Here the task is to find which strain along [010] under uniaxial stress gives WP2 (Cmc2_1) a mean nearest-neighbour distance of 2.264 Å, within 0.001 Å, and PET-MAD-S 1.6 calculations in UPET do the work. What we have to work with is a fixed set of settings, namely -2, -1, 0, +1 and +2 %.

We start at +2 %, which gives 2.281 Å. The value so far is too high, and since stretching a crystal usually moves its atoms apart, the next setting to try is 0 %, which gives 2.274 Å. From the last two runs, a straight line suggests about −2.9 %. So −2 % is next, being the nearest we have, and it comes out at 2.264 Å. That is within the tolerance of the target, so the search stops here.